## A worked example: screening crystals that contain carbon by net spin moment per atom

The task is to pick, from 12 crystals that contain carbon, a crystal whose net spin moment per atom is 0.19 μB, give or take 0.02 μB. Each candidate is calculated in turn with PBE, using Quantum ESPRESSO 7.5. The atomic positions and cell shapes come from an earlier relaxation with PBEsol.

Earlier calculations give us the density of states near the Fermi level of every candidate. These values are collected in the following table.

| candidate | structure | DOS within 0.2 eV of the Fermi level (states/eV per atom) |
|---|---|---|
| Zn2Fe3Co3C2 | P4mm | 0.7 |
| Ti4Fe2CN | P-3m1 | 0.6 |
| Cr4CN3 | Pm-3m | 0.9 |
| NbMnC | I-4m2 | 0.6 |
| Cd2Fe3Co3C2 | P4mm | 0.9 |
| Ca3TiAs2C | P-6m2 | 0.6 |
| TaMnC | I-4m2 | 0.6 |
| TiWCN | P3m1 | 0.3 |
| Ti4Cr2CN | P-3m1 | 0.7 |
| FeSe3C | R-3c | 0.4 |
| AlFe3C | Pm-3m | 0.9 |
| FeCO3 | R-3c | 0.9 |

Earlier calculations on crystals that contain carbon show a trend that guides our choice: crystals of this kind with a higher density of states near the Fermi level mostly have a larger net spin moment per atom.

We start with FeSe3C, whose net spin moment per atom comes out as 0.31 μB. Since the value exceeds the target, the next candidate should have a lower density of states near the Fermi level. The calculation for TiWCN, whose density of states near the Fermi level is 0.3 states/eV per atom, gives 0.20 μB. This matches the target of 0.19 μB, so this crystal is the one we were looking for. The search took two runs.